PBE calculations in SIESTA are used to find the biaxial strain in the (001) plane at which the strain normal to the plane of MgF2 (rutile) equals -0.47 % to within 0.10 %. Runs are available at -2, -1, +1 and +2 % and at no other settings.

The search opens with a run at -1 %, which gives 0.75 %. The value obtained so far is too high. Since a crystal that is stretched in a plane usually gets thinner across it, the next run uses +2 %, which gives -1.07 %. Drawing a straight line through the last two points puts the target near +1.0 %. We run the closest available setting, +1 %, and obtain -0.52 %. With this result inside the tolerance, we stop after three runs.